I am looking for a crystal among 9 crystals of space group R-3m whose volume per atom is 33.2 Å³, within 0.8 Å³. Each candidate is calculated in turn with BLYP+D3(BJ) in SIESTA.

Each candidate's mean atomic mass is already available and appears in the table below.

```
candidate  mean atomic mass (u)
LiN3                      12.24
Mg2PI                     51.62
CuAg7O4                   73.55
Sr2PI                     83.28
Ba2PI                    108.13
MgCl2                     31.74
NaN3                      16.25
KN3                       20.28
Ca2PI                     59.51
```

Earlier results for crystals of space group R-3m show that those with a higher mean atomic mass mostly have a larger volume per atom. This guides the choice of the next candidate. First candidate: Ca2PI, with a volume per atom of 28.1 Å³. Too low, so I pick CuAg7O4, whose mean atomic mass is higher at 73.55 u. Its result is 17.4 Å³. The result for CuAg7O4 moved away from the target, against the rule of thumb, so mean atomic mass is not all that matters. The search continues. Since the value is too low, a higher mean atomic mass is needed. Ba2PI has 108.13 u and gives 39.8 Å³. Above target. The next choice is Sr2PI, with a lower mean atomic mass of 83.28 u, giving 33.4 Å³. With this, the crystal that meets the target of 33.2 Å³ is found, and the search ends.